The search concerns La2Al6AuPt (Cm): which pressure gives a density of 6.711 g/cm³, within 0.010 g/cm³? It is carried out with SevenNet-0 in SevenNet. Calculations are possible at 0, 1, 2 and 4 GPa and at no other setting.

A first run at 0 GPa gives 6.636 g/cm³. The value so far is too low. Since pressure raises the density, 1 GPa was run next. It gave 6.709 g/cm³. The target is reached within the tolerance, and the search is stopped.